Among 14 crystals that contain magnesium, we look for an elastic constant C12 of 33.42 GPa within 3.00 GPa, computing each candidate with PBEsol in VASP.

For each candidate, the formation energy is known from earlier calculations. The table lists these values.

| candidate | structure | formation energy (eV/atom) |
|---|---|---|
| MgSnO3 | cubic perovskite | -1.573 |
| MgZnAl4O8 | F-43m | -2.918 |
| MgSnSeC | R3m | 0.400 |
| Mg4SiSnO8 | P3m1 | -2.515 |
| CaMgC2O6 | R-3 | -2.257 |
| Mg6SbPN2 | P4/mmm | -0.740 |
| Li2MgIn | Heusler | -0.251 |
| Mg3CuO4 | Pm-3m | -2.269 |
| MgHgSe2 | R3m | -0.696 |
| Na2Mg2SbP | P4mm | -0.533 |
| Li2MgPb | Heusler | -0.292 |
| MgZnAl4Te8 | F-43m | -0.427 |
| Mg2AlAgS4 | I-42m | -1.095 |
| MgBeCdS3 | P3m1 | -0.930 |

Among crystals that contain magnesium, a higher formation energy has mostly gone together with a lower elastic constant C12 in earlier results, and the search makes use of this. We start with MgSnO3. The calculation gives 89.21 GPa. Too high. Next comes Li2MgIn, with a higher formation energy of -0.251 eV/atom. We obtain 27.34 GPa. A straight line through the last two results puts the target at a formation energy of about -0.381 eV/atom. Among the remaining candidates MgZnAl4Te8 comes nearest (-0.427 eV/atom), and it gives 44.46 GPa. This is too high, so we take a crystal with a higher formation energy next: Li2MgPb, whose formation energy is -0.292 eV/atom. It gives 28.27 GPa. After four runs, we stop the search. Judging from the results and the rule that guides the search, the wanted crystal has a formation energy between -0.427 eV/atom and -0.292 eV/atom. No remaining candidate has a formation energy in this interval. Of the computed crystals, Li2MgPb comes closest, with 28.27 GPa.